Which of 11 crystals that contain cerium has a formation energy of -2.8232 eV/atom, within 0.0700 eV/atom? The formation energy is calculated with PBEsol in VASP 6.6.1, one candidate at a time. Known values of the volume per atom, from earlier calculations, for each candidate:

| candidate | volume per atom (Å³) |
|---|---|
| CeIn3Hg2Rh (P-4m2) | 22.769 |
| CeAgSb2 (P4/nmm) | 24.082 |
| CeCuPbO4 (I4mm) | 14.123 |
| Ce2SnO6 (P-3m1) | 12.473 |
| CeNiSn (Pnma) | 20.326 |
| Ce2NiSi3 (P-6m2) | 18.491 |
| CeTi (R-3m) | 20.629 |
| CePt (Cmcm) | 22.445 |
| CeCoRu (Imma) | 15.752 |
| CeTiS2 (R-3m) | 17.980 |
| Ce3Ga (Cu3Au type) | 23.190 |

The choice is guided by earlier results for crystals that contain cerium: where the volume per atom is larger, the formation energy is mostly higher too.

For CePt, the first candidate, the formation energy is -0.9640 eV/atom. That is too high, so a crystal with a smaller volume per atom is next: CeCuPbO4, whose volume per atom is 14.123 Å³. It gives -1.9477 eV/atom. Too high. Turning to a smaller volume per atom, the next candidate is Ce2SnO6 (12.473 Å³), which gives -2.8384 eV/atom. After three runs, Ce2SnO6 gives -2.8384 eV/atom, which meets the target of -2.8232 eV/atom.